Here we're looking for the strain along [001] under uniaxial stress that gives AlGa3SbAs3 (Cm) a volume per atom of 25.126 Å³, within 0.020 Å³. The calculations are done with PET-OMat-S in UPET 0.3.1. Keep in mind that the choices are -1.6, -0.8, 0, +0.8 and +1.6 %. We can't do a run at any other setting.

Our first run is at -1.6 %, and it comes out at 25.017 Å³. So far the result is too low. The physics helps here: stretching a crystal usually gives it more volume. Following that, we pick -0.8 %, which comes out at 25.126 Å³. So we're within the tolerance, and that ends the search.